This memo describes a search for the pressure at which Mg3GeO4 (Cm) has a lattice parameter c of 9.38 Å, with a tolerance of 0.02 Å. The calculations use rev-vdW-DF2 in VASP. Calculations are available only at the following settings: 0, 3, 6 and 9 GPa.

At 0 GPa, the initial run gives 9.80 Å. At this stage the result is too high. It is known that pressure usually shortens the lattice parameters. The search therefore moves to 6 GPa, where the value is 9.50 Å. Drawing a straight line through the two most recent results gives an estimate of about 8.4 GPa. At 9 GPa, the nearest setting available, the value is 9.39 Å. The result is close enough to the target, and the search stops after three runs.